Search over the thickness of a film with (010) faces for Ta2NbCN2 (Amm2), target mean nearest-neighbour distance 2.0675 Å, tolerance 0.0030 Å. Method PBEsol, program Quantum ESPRESSO. Available settings for the runs: 4.6, 9.2, 13.7 and 18.3 Å. No other values can be run.

Initial setting 9.2 Å. Result: 2.0477 Å. The value is below the target, and the direction is not yet known. Second run at 18.3 Å gives 2.0666 Å. The target was 2.0675 Å, and this result is within tolerance. Done.